We want the pressure at which V5Si3 (I4/mcm) has a density of 5.63 g/cm³, give or take 0.01 g/cm³. To find it we run PBEsol calculations with the unnamed plane-wave code. We're limited here, because the only settings available for a run are -2, 0, 0.3, 0.7, 1.5, 3, 5 and 7.5 GPa.

The first run is at 0.7 GPa, and it comes out at 5.57 g/cm³. The value so far is too low, and since pressure raises the density, the next setting to try is 7.5 GPa, which gives 5.75 g/cm³. Drawing a straight line through the last two points puts the target near 2.97 GPa, so we go to 3 GPa, the closest available setting, and get 5.63 g/cm³. This lands close enough to 5.63 g/cm³, so we are done after three runs.